For Al4NiPt2Ru (Cmmm), I searched for the biaxial strain in the (010) plane that gives a density of states near the Fermi level of 0.28 states/eV per atom within 0.01 states/eV per atom, using r2SCAN in VASP 6.6.1. Only -2, -1, 0, +1 and +2 % can be run, and nothing in between.

First run, at +1 %: 0.38 states/eV per atom.
Too high. With a single point the direction is unknown, so a second run at +2 %: 0.44 states/eV per atom.
A straight-line estimate through the last two runs gives about -0.7 %. Running the nearest setting, -1 %, yields 0.28 states/eV per atom.
The target was 0.28 states/eV per atom, and this result is within the tolerance, which ends the search.